**Screening crystals that contain tungsten by density of states near the Fermi level**

We calculate the density of states near the Fermi level of 9 crystals that contain tungsten one after another, with RPBE in GPAW, until one lands within 0.04 states/eV per atom of 0.50 states/eV per atom. The table lists the mean nearest-neighbour distance of every candidate, taken from earlier calculations.

| candidate | structure | mean nearest-neighbour distance (Å) |
|---|---|---|
| WMo | R-3m | 2.739 |
| AgW | CsCl type | 2.800 |
| TaWGe4 | P4/mmm | 2.753 |
| WC | zinc blende | 2.043 |
| TiW | CsCl type | 2.770 |
| WGe2 | I4/mmm | 2.716 |
| TaWSi4 | P4/mmm | 2.661 |
| TaAl4W | P4/mmm | 2.740 |
| WMo | Cmmm | 2.753 |

Among crystals that contain tungsten, earlier results show that a larger mean nearest-neighbour distance mostly goes with a higher density of states near the Fermi level. This guides the choice. For TiW, the first candidate, the calculation gives 1.73 states/eV per atom. That is too high, so the next candidate has a smaller mean nearest-neighbour distance: WC, at 2.043 Å. It gives 0.52 states/eV per atom. This crystal is the one the search looks for, and the search ends after two runs.